# Which of the films that contain germanium has the ionisation energy we want?

Which of these 13 films that contain germanium has an ionisation energy of 8.10 eV, within 0.10 eV? We calculate the ionisation energy for one candidate at a time, using PBEsol in GPAW 26.7.0. Keep in mind that the structures were first relaxed with PBE, and only then were the values calculated with another method. The table below lists the band gap for each candidate, taken from earlier calculations.

\begin{tabular}{lrrr}
\hline
candidate & crystal structure & film & band gap (eV) \\
\hline
TiGe2O6(001) & C2 & 17.6 Å & 3.888 \\
GeSnTeSe(11-20) & R3m & 19.1 Å & 0.477 \\
Si2GeN4(010) & P2\_1/m & 7.5 Å & 0.939 \\
Si2Ge3O10(001) & – & 7 Å, Si at the surface & 0.357 \\
GeO2(001) & P4\_12\_12 & 5.5 Å & 2.134 \\
Ge3SO5(001) & – & 11 Å, S at the surface & 1.590 \\
GeSn2C(11-20) & P3m1 & 7.9 Å & 0.342 \\
SiGeSn2(11-20) & R3m & 4.3 Å, H-capped & 1.647 \\
Si2GeC(100) & Pmn2\_1 & 10.0 Å & 0.383 \\
Si5Ge(100) & Imm2 & 5.8 Å, H-capped & 1.465 \\
Ge3N4(0001) & P6\_3/m & 4.7 Å & 0.390 \\
Ge3C(11-20) & R3m & 3.7 Å & 0.487 \\
Ge3SeO5(001) & – & 11 Å, Se at the surface & 1.264 \\
\hline
\end{tabular}

Earlier results for films that contain germanium show that those with a larger band gap mostly have a higher ionisation energy. We use this to guide our choice. We begin with Si2Ge3O10(001), and the result is 7.43 eV. That is too low, so next we try a crystal with a larger band gap: Ge3C(11-20), whose band gap is 0.487 eV. It gives 4.63 eV. This time the rule of thumb did not work: the result for Ge3C(11-20) moved away from the target. Other things besides the band gap matter, and the search goes on. Since the result is too low, the next candidate should have a larger band gap. We take TiGe2O6(001) (3.888 eV) and get 8.16 eV. This is the one we were after, with the target of 8.10 eV met, and the search ends after three runs.